This section describes a search for the biaxial strain in the (001) plane that brings the volume per atom of GaIn3AsP3 (Pmm2) to 25.26 Å³, with a tolerance of 0.05 Å³. All runs use PET-OMat-S+D3(BJ) in UPET 0.3.1. Calculations can be performed only at -2.4, -1.2, 0, +1.2 and +2.4 %.

Starting at 0 %, the first result is 24.77 Å³. Because stretching a crystal usually gives it more volume and the current value is too low, +1.2 % is chosen for the next run. It yields 25.03 Å³. A linear estimate places the target at about +2.3 %. Since +2.4 % is the nearest setting available, the next run is made there, with a result of 25.29 Å³. This result is accepted as within the tolerance, and the search is concluded.